A target maximum zone-centre phonon frequency without LO shift among crystals of space group R3

Out of 11 crystals of space group R3, one is sought whose maximum zone-centre phonon frequency without LO shift equals 321.28 cm⁻¹ within 20.00 cm⁻¹. The maximum zone-centre phonon frequency without LO shift is computed candidate by candidate with MACE-MPA-0 in MACE.

The starting point is the mean nearest-neighbour distance of each candidate, taken from earlier calculations. The table lists them.

| candidate | mean nearest-neighbour distance (Å) |
|---|---|
| HfAl2SnO6 | 1.980 |
| Li2VBiO6 | 1.946 |
| Sc2GeSnO6 | 2.105 |
| Ni2PtTeO6 | 2.071 |
| AlGa4InP6 | 2.402 |
| Al4Pt3Rh | 2.571 |
| LiHf2BiO6 | 2.097 |
| AlCo4Ge3 | 2.371 |
| Ir4Si3Ge | 2.496 |
| LiAgBi2O6 | 2.145 |
| ZrSi5Ge2C4 | 2.002 |

In crystals of space group R3, the maximum zone-centre phonon frequency without LO shift and the mean nearest-neighbour distance have mostly varied in opposite directions in earlier results. The search relies on this tendency when choosing candidates.

The calculation begins with LiHf2BiO6 and yields 749.94 cm⁻¹. The value exceeds the target, so the search moves to a larger mean nearest-neighbour distance. The next candidate, Al4Pt3Rh, has 2.571 Å. It yields 320.00 cm⁻¹. It meets the target of 321.28 cm⁻¹ within the tolerance. The search ends after two runs.